This part records a search among 14 crystals of four elements for an effective hole mass of 0.93 mₑ, within 0.04 mₑ. Each candidate was calculated on its own with PBEsol in VASP 6.6.1. From earlier calculations I already have the band gap of every candidate. They are listed here:

| candidate | structure | band gap (eV) |
|---|---|---|
| Hf4NiPt3Ge4 | R3m | 0.79 |
| Al3InB2N6 | P1 | 3.14 |
| YScH6O6 | P-6 | 4.03 |
| Al3In2As3P2 | Imm2 | 1.20 |
| Zn2GaAgO4 | P2/m | 0.67 |
| CsHgAs3O6 | R3 | 1.51 |
| GaIn2AsP2 | I-4m2 | 0.38 |
| Cd6Te4SeS | Cm | 0.51 |
| CsNaPb2Br6 | P4/mmm | 1.47 |
| LiGa2CuTe4 | I-4 | 0.86 |
| KScZr2O6 | Amm2 | 3.41 |
| Zn3CdSe2S2 | Pm | 1.27 |
| Mg2BeCd2Te5 | R3m | 1.41 |
| Li16Nb2P8O | R-3 | 1.78 |

Earlier results show that, among crystals of four elements, a larger band gap mostly goes with a larger effective hole mass. This guided which candidate I tried next.

I calculated GaIn2AsP2 first. The result was 0.08 mₑ. The result was below the target, so the next run was Li16Nb2P8O, with its larger band gap of 1.78 eV. It gave 1.18 mₑ. Following a straight line through the last two results leads to a band gap of about 1.46 eV. I ran CsNaPb2Br6, the nearest remaining candidate at 1.47 eV, and obtained 0.14 mₑ. A straight line through the last two results puts the target at a band gap of about 1.71 eV. Of the candidates left, CsHgAs3O6 comes nearest with 1.51 eV, and it gave 0.93 mₑ. With this result within the tolerance, the search is over after four runs, and this is the crystal I was after.